At what strain along [001] under uniaxial stress does CuAgAu2Sn2 (Immm) get a transverse strain of -0.673 %, within 0.070 %? Calculations with PBE in VASP answer that. Keep in mind that calculations could only be done for -1.5, -0.75, +0.75 and +1.5 %.

The first run, at +0.75 %, gives -0.341 %. Given that a crystal that is stretched in one direction usually shrinks across it and that the result is too high, +1.5 % is next. That run returned -0.667 %. That is within tolerance of the target, so the search stops here.